For RuWO4 (Cmmm), the goal is a volume per atom of 11.104 Å³ within 0.030 Å³, and PBEsol calculations in VASP are used to find the biaxial strain in the (010) plane that achieves it. Runs were possible at -2, -1, 0, +1 and +2 % and at no other settings, which limits the question to these points.

We begin at 0 %, which yields 10.743 Å³. The value so far was too low. Because stretching a crystal usually gives it more volume, the next run used +2 %, which gave 11.087 Å³. After two runs, the setting +2 % gives 11.087 Å³, which meets the target of 11.104 Å³.